### Log: screening crystals that contain platinum by density of states near the Fermi level

Goal: among 10 crystals that contain platinum, one with a density of states near the Fermi level of 1.003 states/eV per atom, within 0.040 states/eV per atom. I run PBE in SIESTA on the candidates one after the other.

From earlier calculations I already have the mean nearest-neighbour distance of each candidate:

```
candidate   structure  mean nearest-neighbour distance (Å)
CuAgPt2       Heusler                                2.717
Al3Pt            P2/m                                2.586
NiPdPt2Ge4         Pm                                2.489
CoPt3Si4           Pm                                2.381
FePt5           P-3m1                                2.705
Ti2TaPtSi4       Pmmm                                2.564
NiPdPtRu         Pmmm                                2.700
AlCu2Pt         I-4m2                                2.652
Mg3Ga2Pt3        Pmm2                                2.708
VPtSiGe            Pm                                2.493
```

For crystals that contain platinum, earlier results suggest that when the mean nearest-neighbour distance is larger, the density of states near the Fermi level is mostly higher as well. That guides my next pick.

1. Candidate 1 is CoPt3Si4. Result: 0.289 states/eV per atom.
2. That falls short, so I went to a larger mean nearest-neighbour distance with Ti2TaPtSi4 (2.564 Å): 0.782 states/eV per atom.
3. Linear estimate: mean nearest-neighbour distance about 2.646 Å. Nearest remaining: AlCu2Pt, 2.652 Å. Result: 0.348 states/eV per atom.
4. I expected AlCu2Pt to come closer, but it moved away. The mean nearest-neighbour distance does not tell the whole story. To bring the value up I chose CuAgPt2, whose mean nearest-neighbour distance of 2.717 Å is larger. Its result is 0.981 states/eV per atom.

Good enough: this crystal meets the target, and it took four runs.